Which of 8 crystals of four elements has a longitudinal speed of sound of 5.28 km/s, within 0.20 km/s? The longitudinal speed of sound is calculated with MACE-MPA-0+D3(BJ) in MACE, one candidate at a time.

Each candidate's mean nearest-neighbour distance, known from earlier calculations, is given in the following table.

| candidate | mean nearest-neighbour distance (Å) |
|---|---|
| MgSc2SiO6 (P-6m2) | 1.876 |
| Cd4Te2SeS (Cm) | 2.650 |
| Y2SiGeO7 (Cm) | 1.790 |
| Cs2ScCoBr6 (P-3m1) | 2.869 |
| TaNbB2O8 (I-4m2) | 1.570 |
| CsRbAs2O4 (Pmc2_1) | 2.069 |
| HfGeSn2O8 (P2/m) | 2.005 |
| HfGe2SnO8 (Cmm2) | 1.938 |

Guiding the choice here is a trend from earlier results for crystals of four elements, in which a larger mean nearest-neighbour distance mostly comes with a lower longitudinal speed of sound.

First, TaNbB2O8 is calculated, giving 8.24 km/s. Too high. Next comes CsRbAs2O4, whose mean nearest-neighbour distance is larger at 2.069 Å, and it gives 2.68 km/s. A straight line through the last two results puts the target at a mean nearest-neighbour distance of about 1.836 Å. Of those left, MgSc2SiO6 comes nearest (1.876 Å), and it gives 8.02 km/s. Drawing a straight line through the last two results points to a mean nearest-neighbour distance of about 1.975 Å. HfGeSn2O8, with 2.005 Å, is nearest among those left and gives 6.67 km/s. After four runs, no crystal matching the target of 5.28 km/s was found. The results and the search rule place the required mean nearest-neighbour distance between 2.005 Å and 2.069 Å. No remaining candidate lies in this interval. Closest so far: HfGeSn2O8, with 6.67 km/s.